The task: find the pressure that gives ZrTiO4 (P-4m2) a minimum direct gap of 4.043 eV, within 0.005 eV. We use HSE06 in VASP 6.6.1. Before these calculations, the crystal structures were relaxed with PBEsol. The available runs use 0, 3, 6 and 12 GPa, and nothing lies in between.

The first run, at 0 GPa, gives 3.936 eV.

The search starts at the end of the available range, but the value there is too low. As a result, every remaining candidate lies on one side, and 3 GPa comes next. It yields 3.964 eV.

Drawing a straight line through the last two results, we expect the target at about 11.5 GPa. The closest setting we can use is 12 GPa, which yields 4.045 eV.

This meets the target of 4.043 eV within the tolerance, after three runs in total.